# Finding the share of F replaced by H that gives TlF (single layer) a chosen lattice parameter a

Using VASP 6.6.1 with PBE, runs at several values of the share of F replaced by H are made until the lattice parameter a of TlF (single layer) is within 0.01 Å of 3.78 Å. Runs are available only at the following settings: 0, 25, 50, 75 and 100 %.

The search starts at 25 %, which gives 3.81 Å. That is too high. One run does not show which way to go, so a second run follows at 0 %. It gives 3.83 Å. That moved away from the target. The next run therefore goes to the other side, to 50 %, and gives 3.77 Å. This is close enough to 3.78 Å, so no further runs are needed. By interpolation between the runs, 3.78 Å exactly corresponds to about 43.8 %.